**A target band gap among crystals that contain selenium**

Target: a band gap of 1.792 eV, within 0.090 eV, among 14 crystals that contain selenium. Each candidate is calculated with r2SCAN+D3(BJ) in VASP, one after the other. Before these calculations, all structures had been relaxed with PBEsol. The mean atomic mass of each candidate is already known and is listed below.

```
candidate    structure  mean atomic mass (u)
Cd5HgSe4S2        P3m1                    95
Al2GaInSe6          Pm                    71
HgSe            P3_121                   140
Mg3HgSe4            Pm                    74
Zn5TeSe2S2        Imm2                    68
MgZn2SeS2        I-4m2                    50
Al2GaInSe5S         Pm                    67
Bi2SeCl2O        P-4m2                    97
NaInSe2           R-3m                    74
CsInSe3         P2_1/c                    97
Ge2Se3S             C2                    69
MgCd2SeS2        I-4m2                    65
MgZnSe2             Cm                    62
CdHgSeS           P3m1                   106
```

Among crystals that contain selenium, a higher mean atomic mass mostly goes with a smaller band gap, according to earlier results. This guides the choice of candidates.

The first candidate is MgCd2SeS2, with a band gap of 1.932 eV.

With the value too high, Ge2Se3S follows, with a higher mean atomic mass of 69 u. It yields 1.829 eV.

With this value inside the tolerance, the crystal is the one sought, and the workflow finishes after two runs.